The band gap of 15 crystals that contain gallium is computed candidate by candidate at the LAK level in VASP 6.6.1 until a value of 0.434 eV within 0.100 eV is obtained. The crystal structures were not relaxed in these calculations but taken from a prior relaxation with PBEsol. The following table gives the mean atomic mass of each candidate, which is known in advance.

| candidate | structure | mean atomic mass (u) |
|---|---|---|
| Sc3AlGa2N6 | Cm | 32.1 |
| Sc2Al2GaSb5 | Imm2 | 82.2 |
| AlGa4Bi5 | I-4 | 135.1 |
| GaAgTe2 | I-42d | 108.2 |
| Ga3As2P | P6_3mc | 65.0 |
| GaSn4 | Ccce | 108.9 |
| AlGaSbN | P3m1 | 58.1 |
| GaInN2 | Cmmm | 53.1 |
| GaInO3 | R3 | 46.5 |
| Al2Ga2Sb3P | R3m | 73.7 |
| Y2Sc2AlGaN6 | C2 | 37.4 |
| CaGaN | P4/nmm | 41.3 |
| AlGaAg2O4 | P2/m | 47.1 |
| AlGaIn6N8 | Cm | 56.1 |
| GaFe2 | P6/mmm | 60.5 |

Candidates are selected on the basis that, for crystals that contain gallium, earlier results mostly link a higher mean atomic mass with a smaller band gap.

The search begins with CaGaN, for which a band gap of 0.000 eV is calculated.

A lower mean atomic mass is sought next because the value is too low, and Sc3AlGa2N6, with a mean atomic mass of 32.1 u, gives 3.531 eV.

A linear estimate from the last two results puts the target near a mean atomic mass of 40.2 u. The nearest remaining candidate, Y2Sc2AlGaN6, with 37.4 u, yields 1.451 eV.

The wanted crystal could not be located among the candidates examined. It is inferred from the results and the governing rule that its mean atomic mass lies between 37.4 u and 41.3 u, a range in which no untried candidate is found. Across the three runs performed, the closest value, 0.000 eV, was computed for CaGaN.